Setting the density of Zr2HfNbO8 (I-4) by varying the strain along [001] under uniaxial stress

The density of Zr2HfNbO8 (I-4) depends on the strain along [001] under uniaxial stress. Runs with PBE in VASP 6.6.1 are used to find where it comes to 7.08 g/cm³, within 0.01 g/cm³. Runs can only be done at -3, -2, -1 and 0 %. Nothing in between is available.

The first run, at −1 %, gives 7.14 g/cm³. The value so far is too high. Since stretching a crystal usually lowers its density, the next run moves to 0 %, which gives 7.08 g/cm³. The target of 7.08 g/cm³ is met within the tolerance, and the search finishes after two runs.